To find which of 15 crystals that contain calcium has a mean nearest-neighbour distance of 2.4499 Å within 0.0400 Å, candidates are calculated one at a time with PBE in VASP. The candidates and their known mean atomic mass are as follows:

```
candidate  structure  mean atomic mass (u)
CaZrPd4P4       C2/m                    68
Ca3Mg3N4        P2/m                    25
CaIn10Hg      P6/mmm                   116
CaBe2As2       P-3m1                    42
Ca2LiOsO6      Fm-3m                    37
CaGeCO          P3m1                    35
CaTiSO2         P3m1                    30
Ca2SnO4         Pbam                    38
BaCa2PbSe     P4/mmm                   101
Ca2TiSnO6       I4/m                    34
Ca2TiPbO6       Amm2                    43
Ca2Li2AsP       Pmm2                    33
CaAl2Ge2       P-3m1                    48
SrCaTi2O6       I4mm                    32
CaOsSO2       P4/mmm                    59
```

For crystals that contain calcium, earlier results suggest that the mean nearest-neighbour distance is mostly larger where the mean atomic mass is higher. The choice of candidates follows this trend. The first candidate is CaOsSO2, with a mean nearest-neighbour distance of 2.2329 Å. Since the value is too low, the search turns to a higher mean atomic mass, choosing CaZrPd4P4 (68 u). It gives 2.4489 Å. With this result the target is met, and the search among the crystals is complete.